## LaSb (rock salt): setting the work function with the thickness of a film with (001) faces

We want to find the thickness of a film with (001) faces at which LaSb (rock salt) has a work function of 3.844 eV, give or take 0.006 eV. To find it, we run PBE calculations in VASP. The available settings are limited to 9.8, 13.1, 16.4 and 19.6 Å.

The first calculation is done at 13.1 Å. It comes out at 3.764 eV. The result falls short of the target, but one point alone gives no direction. A second run at 16.4 Å yields 3.830 eV. That moved toward the target without reaching it. The next run is further on, at 19.6 Å, and gives 3.846 eV. This is close enough to the target, and no further runs are needed.